Elastic constant C44 across crystals of space group P4/mmm and choice of a crystal with the wanted value

The aim is to identify, among 11 crystals of space group P4/mmm, one with an elastic constant C44 of 70.9 GPa (within 6.0 GPa), calculating candidates one after another with PET-OMat-S in UPET. The volume per atom of each candidate, known from earlier calculations, is listed in the following table.

| candidate | volume per atom (Å³) |
|---|---|
| GaTlAs2 | 22.7 |
| PbSnS2 | 26.1 |
| FeCo6Sb | 11.9 |
| PtWMo2 | 15.7 |
| SnPbTeS | 30.3 |
| TaNbRu2 | 16.2 |
| TaNb3Co12 | 12.1 |
| BaGa4Ag3 | 22.8 |
| FeCo6Pt | 11.6 |
| Mg4P2Se | 21.8 |
| Ti3Cu2Mo | 15.0 |

The choice of candidates was guided by earlier results for crystals of space group P4/mmm, in which those with a larger volume per atom mostly show a lower elastic constant C44.

For TaNb3Co12, the first candidate, the result is 152.3 GPa.

As the value is above the target, GaTlAs2 is chosen next for its larger volume per atom of 22.7 Å³, and it gives 4.6 GPa.

A linear estimate from the last two results places the target near a volume per atom of 17.9 Å³, so TaNbRu2, at 16.2 Å³ the closest among those left, is calculated next. It yields 68.6 GPa.

Because this result lies within the tolerance, this crystal is the one sought, identified after three runs.